The question here concerns AlInAsP (P3m1): for what share of P replaced by Sb is its lattice parameter a equal to 4.2847 Å, within 0.0100 Å? I address it with PBE, as implemented in VASP. Calculations are available only at the following settings: 0, 33.3, 66.7 and 100 %.

The run at 100 %, with which I began, gives 4.3811 Å. I began at one end of the range of settings, and the result there was too high. All remaining candidates lie on the opposite side, so the second run uses 33.3 %. It gives 4.1944 Å. On a linear estimate from the last two runs, the target lies at about 66 %. The next run was therefore at 66.7 %, which is as close as the settings allow, and it gives 4.2857 Å. This meets the target of 4.2847 Å within the tolerance, which concludes the search.